We searched 13 crystals that contain scandium for one with a band gap of 3.72 eV, to within 0.20 eV. Candidates were calculated one after the other with PBE in SIESTA 5.4.2. The following table lists the mean nearest-neighbour distance of each candidate, taken from earlier calculations.

```
candidate,structure,mean nearest-neighbour distance (Å)
ScAg,CsCl type,2.9729
ScAl2BSb4,P3m1,2.5755
ScAuF4,R-3m,2.1793
Ba2ScBiO6,P4/mmm,2.2869
ScNbO4,Cmmm,2.0111
Sc4SeS2O3,C2,2.2535
ScPO4,I4_1/amd,1.6662
ScCu2,I4/mmm,2.6758
ScIn3,Cu3Au type,3.2140
ScGaO3,Pnma,2.0091
Na2ScAgF6,Fm-3m,2.2677
LaYSc2O6,I-42m,2.1401
LuScIn2N4,Cm,2.3127
```

In earlier results for crystals that contain scandium, the mean nearest-neighbour distance and the band gap mostly move in opposite directions, so that a larger mean nearest-neighbour distance goes with a smaller band gap. We use this to pick candidates.

1. The first candidate is ScPO4, whose band gap comes out as 4.43 eV.
2. This is above the target, so we turned to ScGaO3, whose mean nearest-neighbour distance of 2.0091 Å is larger. Its result is 3.85 eV.

This crystal satisfies the target of 3.72 eV, which ends the search.